The question for BaTiO3 (P4mm) is at which pressure its minimum direct gap reaches 2.051 eV, within 0.010 eV. We answer it with PBEsol calculations in VASP. Only the settings 0, 2, 4 and 8 GPa are available for runs.

The first run, at 0 GPa, gives 2.168 eV. The first run already used the setting at the end of the range, and its value came out too high. Only settings on one side remain, so the next run used 2 GPa, which gave 2.106 eV. From a linear estimate through the last two points, the target lies near 3.8 GPa. We ran the closest available setting, 4 GPa, and obtained 2.052 eV. This result is inside the tolerance, so the search is complete.